At which biaxial strain in the (0001) plane does the mean nearest-neighbour distance of Zn2SeS (P6_3mc) reach 2.4052 Å, within 0.0010 Å? We answer this with calculations using PBE in VASP. Runs can be done at 0, +1, +2 and +3 %, and at no other setting.

The first setting tried is 0 %, which gives 2.3884 Å. The next run uses +1 % and gives 2.3970 Å. This choice follows from two facts: the value so far is too low, and stretching a crystal usually moves its atoms apart.

A linear estimate from the last two runs puts the target near +2.0 %. We use the closest available setting, +2 %. It gives 2.4057 Å. The result meets the target of 2.4052 Å within the tolerance. The search stops here.